The question is which of 15 crystals that contain aluminium has a formation energy of −0.43 eV/atom, within 0.10 eV/atom. We calculate the formation energy with PBE in VASP, one candidate at a time. From earlier calculations, we already know the mean nearest-neighbour distance of each candidate:

```
candidate            mean nearest-neighbour distance (Å)
Ti5Al (P-62m)                                       2.83
TiNbAl4CuRu (P-4m2)                                 2.73
YSc2AlN4 (Cm)                                       2.15
Al5Ga3Sb8 (Cm)                                      2.69
Al2Ga2Cu7 (P-6m2)                                   2.44
AlFe2Co3 (P4/mmm)                                   2.45
TiNbAl4 (F222)                                      2.75
AlIn5As2N4 (Cm)                                     2.19
ScAl2BSb4 (P3m1)                                    2.57
Al2SnPbO6 (R32)                                     2.00
Y2AlInO6 (R3)                                       2.04
YAl2InO6 (R3)                                       2.00
Al12Sb2AsP9 (Cm)                                    2.41
ScAl5N6 (R3)                                        1.92
Al4SbAsP2 (Amm2)                                    2.45
```

Earlier results for crystals that contain aluminium show that those with a larger mean nearest-neighbour distance mostly have a higher formation energy. That gives us a way to choose the next candidate. Let's begin with YAl2InO6. Its formation energy is −2.66 eV/atom. The result is below the target, so we pick a crystal with a larger mean nearest-neighbour distance, namely Al5Ga3Sb8 at 2.69 Å, and get −0.16 eV/atom. If we draw a straight line through the last two points, the target sits at a mean nearest-neighbour distance near 2.62 Å. The closest remaining candidate is ScAl2BSb4, at 2.57 Å, which gives 0.08 eV/atom. The rule of thumb doesn't hold for ScAl2BSb4: the result got further from the target, so other things matter besides the mean nearest-neighbour distance. Since that's too high, we look for a smaller mean nearest-neighbour distance. For Al12Sb2AsP9 the mean nearest-neighbour distance is 2.41 Å, and the result is −0.50 eV/atom. This result falls within the tolerance, which makes this crystal the one being looked for.